At which biaxial strain in the (001) plane does the band gap of Ge3SnTe4 (Cm) attain 0.28 eV, within a tolerance of 0.01 eV? This question is addressed by MS2 calculations in VASP 6.6.1. The geometries used here were obtained from an earlier relaxation with r2SCAN. The set of settings at which runs were possible comprises -1.5, -1, -0.5 and 0 % and no others.

We begin at 0 %, which gives 0.42 eV. A result that is too high at the outermost setting leaves only one direction open. The subsequent run therefore used −0.5 %, for which the value was 0.39 eV.

Moving further in the same direction, a run at −1.5 % is performed, giving 0.28 eV. The value thus meets the target of 0.28 eV within the stated tolerance, and the search ends here after three runs.

All runs described above are collected in the table below, in chronological order.

```
strain (%)  band gap (eV)
0                    0.42
−0.5                 0.39
−1.5                 0.28
```